We want the thickness of a film with (010) faces at which MgSiN2 (Pna2_1) has an electron affinity of 2.770 eV, within 0.010 eV. The calculations for this are done with PBE in Quantum ESPRESSO 7.5. We can only run the calculations at the following settings: 6.5, 9.7, 13 and 16.2 Å. Values in between are not available.

We start at 16.2 Å and get 2.469 eV.

Here is what we know so far: the first run used the end of the range, and its value is too low. The remaining settings all lie on one side of it. Trying 9.7 Å next, we get 2.592 eV.

Good direction, but not enough. We try 6.5 Å, further on, which gives 2.765 eV.

This falls within the tolerance, so the search is finished.

The table below lists every run described above, in the order in which it was made.

\begin{tabular}{lr}
\hline
thickness (Å) & electron affinity (eV) \\
\hline
16.2 & 2.469 \\
9.7 & 2.592 \\
6.5 & 2.765 \\
\hline
\end{tabular}